This section looks for the pressure that gives LiO (P6_3/mmc) a band gap of 5.38 eV, allowing a tolerance of 0.01 eV. The calculations were carried out with G0W0@PBE in VASP. Prior to the calculations reported here, each structure was relaxed with PBEsol. It should be said that runs could only be carried out at 0, 1.5, 3, 4.5 and 6 GPa, and no intermediate settings were considered.

Starting at 0 GPa gives a value of 5.31 eV. The first run used the setting at one end of the available range, and the value it gave was too low. This meant that only the settings on one side of it were left to try, so the next run used 3 GPa, which gave 5.38 eV. As this falls within the tolerance, no further runs were needed.